# Searching crystals that contain scandium for a target refractive index

Among 15 crystals that contain scandium, we search for a refractive index of 1.92, with a tolerance of 0.04. The refractive index is calculated for one candidate after another, with PBEsol in the unnamed plane-wave code. Earlier calculations give the minimum direct gap for each candidate. They are listed in the table below.

```
candidate    structure  minimum direct gap (eV)
CuScO2        P6_3/mmc                      2.3
Sc3GaInN5          R3m                      1.7
ScAuO2            R-3m                      1.8
ScInO3              Cm                      2.5
LaScO3           P-6m2                      1.9
LiScO2            R-3m                      3.8
ScAl2N3         P6_3mc                      3.2
ScNbO4            P2/c                      3.6
ScNbO4          I4_1/a                      3.6
YScSi2O7            C2                      4.9
ScAlO3              Cm                      3.2
ScAl2GaN4           Pm                      3.3
Sc3AgAs2Se2      P-4m2                      1.4
LuScAs2O8        I-4m2                      3.8
YSc2F9            Cmmm                      6.4
```

Earlier results for crystals that contain scandium show a trend. Those with a larger minimum direct gap mostly have a lower refractive index. I used this to choose the next candidate.

We start with ScAl2N3. The result is 2.36. The value is too high, so the next crystal needs a larger minimum direct gap. We try YScSi2O7 (4.9 eV) and get 1.86. That value is too low. We move to a smaller minimum direct gap and take LiScO2, whose minimum direct gap is 3.8 eV. The result is 1.94. The value is close enough to 1.92. This crystal is the answer.